# TaHg3 (Cu3Au type): the share of Hg replaced by Pb that gives a chosen distance to the site's neighbours

The question here is the share of Hg replaced by Pb at which the distance to the site's neighbours of TaHg3 (Cu3Au type) comes to 3.064 Å, within 0.002 Å. It is answered by calculations with PET-OMat-S in UPET 0.3.1. Calculations can be done at 0, 4.17, 8.33 and 16.67 % and at no other setting.

The first run, at 16.67 %, gives 3.113 Å. A value that is too high at the outermost setting leaves a single direction open. The search therefore continues with 4.17 % and obtains 3.103 Å.

The last change went the right way without reaching the target. Continuing to 0 % gives 3.064 Å. With this value the target of 3.064 Å is met, and no further run is needed.